Among 12 crystals that contain germanium, we look for one whose effective hole mass equals 0.69 mₑ, within 0.06 mₑ, calculating one candidate after another with PBEsol in the unnamed code.

From earlier calculations, the band gap of every candidate is already known:

```
candidate      structure  band gap (eV)
LaTaSiGeO8         I-4m2          3.154
Zn2Ge2SbP3            C2          0.631
Na2GeO2       P2_12_12_1          2.648
GeF2                Pnma          3.732
TaIrGe      half-Heusler          0.897
HfSiGeSnO8          Cmm2          2.073
BeGeN2             I-42d          3.121
Ti2GeSnO8           Pmmm          1.372
Ge2N2O            Cmc2_1          2.757
Si4GeC5              R3m          1.099
Ti2GeSnO8           Immm          1.539
TiNiGe      half-Heusler          0.671
```

The search draws on earlier results for crystals that contain germanium, which show that a larger band gap mostly comes with a larger effective hole mass. The first candidate is Zn2Ge2SbP3, with an effective hole mass of 0.15 mₑ. This is too low, so the next candidate has a larger band gap: Ti2GeSnO8 (Immm), at 1.539 eV. It gives 1.61 mₑ. Joining the last two results by a straight line gives a band gap of roughly 0.967 eV. We take TaIrGe (0.897 eV), the nearest candidate left, and obtain 0.65 mₑ. This crystal matches the target of 0.69 mₑ, so no further candidate is needed.